What pressure brings the lattice parameter a of GaCo (CsCl type) to a target value

At what pressure does GaCo (CsCl type) get a lattice parameter a of 2.780 Å, within 0.003 Å? Calculations with HISS in the unnamed code answer that. The available runs are at 0, 5, 10, 15 and 20 GPa, and computing at any other setting was not possible.

Starting at 20 GPa, the result is 2.748 Å.

So far the result is too low, and pressure usually shortens the lattice parameters. That points to 10 GPa, and running it gave 2.780 Å.

Close enough: the result is within tolerance, and two runs were needed in total.